**Screening crystals of space group R3 for a given volume per atom**

We have 15 crystals of space group R3 and want one with a volume per atom of 11.851 Å³, give or take 0.400 Å³. The volume per atom is calculated with PBEsol, using VASP, for one crystal at a time. To guide the search we use the mean atomic mass, already known for each candidate and listed below.

| candidate | mean atomic mass (u) |
|---|---|
| NaTaNbAgO6 | 50.07 |
| Ge7C5 | 47.37 |
| AlInGeSnO6 | 42.91 |
| ScAlGaInS6 | 44.88 |
| Y2ScGaO6 | 38.85 |
| LiSn2BiO6 | 54.93 |
| V2AgHO6 | 30.68 |
| Al4Ni3Pt | 59.89 |
| Na2TaNbS6 | 51.22 |
| Fe3SbO6 | 38.53 |
| ZnCuGe2O6 | 37.02 |
| Al2Cu3S6 | 39.72 |
| Si6GeC5 | 25.10 |
| Sc3SbO6 | 35.26 |
| Ir8Si7Ge | 112.94 |

The search is guided by a trend seen in earlier results for crystals of space group R3, where a higher mean atomic mass mostly goes with a larger volume per atom.

We begin with Al4Ni3Pt, which gives 12.679 Å³. That is too high, so we turn to a crystal with a lower mean atomic mass: LiSn2BiO6, with 54.93 u. It gives 12.593 Å³. Since we are above the target, we move to a lower mean atomic mass. The candidate is Na2TaNbS6 (51.22 u), and it gives 20.944 Å³. The result for Na2TaNbS6 moved away from the target, against the rule of thumb. So mean atomic mass is not all that counts, and we carry on with the search. To bring the result down, we pick a crystal with a lower mean atomic mass, namely Si6GeC5 at 25.10 u. The calculation gives 11.787 Å³. This crystal is the one we were looking for, since its result lies within the tolerance of the target.